## Finding the pressure that gives WGe2 (I4/mmm) a chosen lattice parameter a

At what pressure does the lattice parameter a of WGe2 (I4/mmm) come to 3.2809 Å, within 0.0010 Å? I answered this with PBEsol calculations in GPAW. For this part of the report, the only settings that could be modelled were 0, 1.5, 3 and 4.5 GPa.

A first run was made at 0 GPa, and the result is 3.3060 Å. It is known that pressure usually shortens the lattice parameters. As the result up to this point was too high, this pointed towards 3 GPa, which gave 3.2895 Å. A linear estimate from the last two runs puts the target at roughly 4.6 GPa, so the next run was at 4.5 GPa, the closest setting available. It gives 3.2816 Å. This lies close enough to the target of 3.2809 Å, and the search was therefore stopped after three runs.

The runs are set out below in the order they were done.

```
pressure (GPa)   a (Å)
0               3.3060
3               3.2895
4.5             3.2816
```